For ThAs (rock salt), the share of Th replaced by Sc is varied until the mean nearest-neighbour distance is within 0.01 Å of 2.94 Å. The runs use PBEsol in the unnamed plane-wave code. Results can be obtained for 0, 25, 50, 75 and 100 %, and for no setting in between or beyond.

At 0 %, the first calculation gives 2.97 Å. The first run used the setting at one end of the range. Its value was too high. Only settings on one side are left, so 25 % is next. It gives 2.93 Å. The value falls inside the tolerance, which ends the search. From interpolation between the calculated points, 2.94 Å corresponds to roughly 18.8 %.